**Which of the crystals that contain lithium has the wanted density**

Using PET-OMAD-S in UPET, we calculate the density of 13 crystals that contain lithium one by one until a value of 9.4 g/cm³, within 0.6 g/cm³, is found. Before the search begins, the mean atomic mass is known for all candidates. The values are listed below.

<table>
<tr><th>candidate</th><th>mean atomic mass (u)</th></tr>
<tr><td>Sr3Li (Fm-3m)</td><td>67.45</td></tr>
<tr><td>LiAlTe2 (P3m1)</td><td>72.28</td></tr>
<tr><td>Li8S3O (Pm-3m)</td><td>13.97</td></tr>
<tr><td>LiNbO3 (R3c)</td><td>29.57</td></tr>
<tr><td>LiZnPt6 (P4/mmm)</td><td>155.35</td></tr>
<tr><td>LiAgS (P4_2/mmc)</td><td>48.96</td></tr>
<tr><td>Li3Au (Fm-3m)</td><td>54.45</td></tr>
<tr><td>LiCu2 (CdI2 type)</td><td>44.68</td></tr>
<tr><td>LiTi2N3 (Cmcm)</td><td>24.12</td></tr>
<tr><td>LiAu2As2 (I4/mmm)</td><td>110.14</td></tr>
<tr><td>LiPt7 (Fm-3m)</td><td>171.56</td></tr>
<tr><td>KLiS (P4/nmm)</td><td>26.03</td></tr>
<tr><td>Na3LiCr2O8 (Amm2)</td><td>21.99</td></tr>
</table>

Earlier results for crystals that contain lithium show that those with a higher mean atomic mass mostly have a higher density. We use this to guide the choice among the candidates. For Li8S3O, the first candidate, the calculation yields 1.8 g/cm³. To raise the value, the next candidate is LiAlTe2, with a higher mean atomic mass, namely 72.28 u. Its result is 4.6 g/cm³. This is too low, so the next candidate should have a higher mean atomic mass. We take LiAu2As2, with a mean atomic mass of 110.14 u, and obtain 9.0 g/cm³. With this value inside the tolerance, the search is complete after three runs, and this crystal is the one sought.